The question considered here is which of 12 crystals that contain arsenic has a minimum optical phonon frequency of 55.4 cm⁻¹, within 2.0 cm⁻¹. The minimum optical phonon frequency is calculated for one candidate at a time with PET-OMat-S in UPET.

Previous calculations have established the bulk modulus of all candidates. The values are collected in the table that follows.

| candidate | structure | bulk modulus (GPa) |
|---|---|---|
| In5As3P2 | R3m | 51.6 |
| GaSb2AsP2 | Cm | 18.9 |
| Al3In2As5 | R3m | 58.0 |
| Al5InAs2N4 | Cm | 112.3 |
| TaNb3Sb2As2 | Pmm2 | 143.2 |
| Al2In3As2P3 | Cm | 61.8 |
| Mg3Fe3As4 | P-43m | 60.1 |
| GaIn2As3 | P3m1 | 51.5 |
| In6AsN5 | P31m | 101.2 |
| GaInBAs3 | Imm2 | 70.1 |
| CrFeBAs | Pmn2_1 | 154.5 |
| In2Au2SbAs2P | Pmm2 | 48.8 |

Among crystals that contain arsenic, a higher bulk modulus has generally gone together with a higher minimum optical phonon frequency in earlier results, and the search makes use of this.

The first calculation concerns Al5InAs2N4, and the result is 51.4 cm⁻¹. Being too low, this result points to a crystal with a higher bulk modulus. The choice falls on TaNb3Sb2As2 (143.2 GPa), which yields 56.3 cm⁻¹. Since this result is within the tolerance, the crystal in question is the one looked for.